# Finding a match for a given ionisation energy in films that contain arsenic

Which of these 13 films that contain arsenic has an ionisation energy of 5.15 eV, within 0.03 eV? We calculate the ionisation energy one candidate at a time, using PBEsol in VASP. Earlier runs already give the mean nearest-neighbour distance for all candidates. See the table.

<table>
<tr><th>candidate</th><th>crystal structure</th><th>film</th><th>mean nearest-neighbour distance (Å)</th></tr>
<tr><td>AlGaSbAs(11-20)</td><td>R3m</td><td>8.3 Å</td><td>2.4942</td></tr>
<tr><td>Al2In2As3P(010)</td><td>Cm</td><td>8.2 Å</td><td>2.4458</td></tr>
<tr><td>In3SbAsP(010)</td><td>Cm</td><td>4.4 Å</td><td>2.5655</td></tr>
<tr><td>Al2GaIn2As5(11-20)</td><td>R3m</td><td>6.2 Å</td><td>2.4998</td></tr>
<tr><td>Sb4AsPS4(010)</td><td>Cm</td><td>5.9 Å</td><td>2.3902</td></tr>
<tr><td>BAs(110)</td><td>zinc blende</td><td>16.9 Å</td><td>2.0496</td></tr>
<tr><td>YAsO4(001)</td><td>I4_1/a</td><td>11.1 Å</td><td>1.8127</td></tr>
<tr><td>AlBAs2(11-20)</td><td>R3m</td><td>3.7 Å</td><td>2.0948</td></tr>
<tr><td>Al3In2AsP4(11-20)</td><td>R3m</td><td>4.0 Å</td><td>2.3539</td></tr>
<tr><td>Al5AsP2N2(11-20)</td><td>R3m</td><td>3.6 Å</td><td>2.0843</td></tr>
<tr><td>GaIn2As2P(11-20)</td><td>P3m1</td><td>4.2 Å</td><td>2.4537</td></tr>
<tr><td>Ga2In3AsP4(010)</td><td>Imm2</td><td>4.1 Å</td><td>2.3956</td></tr>
<tr><td>AlGa3InAs5(010)</td><td>Imm2</td><td>8.1 Å</td><td>2.4595</td></tr>
</table>

In earlier results for films that contain arsenic, mean nearest-neighbour distance and ionisation energy mostly move in opposite directions. A larger mean nearest-neighbour distance points to a lower ionisation energy. The next candidate is picked on that basis. The first run is on YAsO4(001). It gives 7.41 eV. The result is above target. We move to a larger mean nearest-neighbour distance and pick In3SbAsP(010) (2.5655 Å). Result: 5.08 eV. A linear estimate puts the target at about 2.5429 Å in mean nearest-neighbour distance. The nearest candidate left is Al2GaIn2As5(11-20), with 2.4998 Å. Result: 5.13 eV. The target was 5.15 eV. This crystal meets it, so the search stops.